Using PBE in GPAW, I searched for the strain along [100] under uniaxial stress that brings the density of Cs2SnPbBr6 (P4/mmm) to 4.207 g/cm³, within 0.005 g/cm³. The settings are limited to 0, +1.2, +2.4 and +3.6 %, so any run has to use one of them.

I began with a run at +2.4 % and got 4.135 g/cm³. At this point the result was too low. It is known that stretching a crystal usually lowers its density, and that told me which side to search on. The next setting was 0 %, with a result of 4.207 g/cm³. Since this lies within the tolerance, no further runs were needed. The search took two runs in total.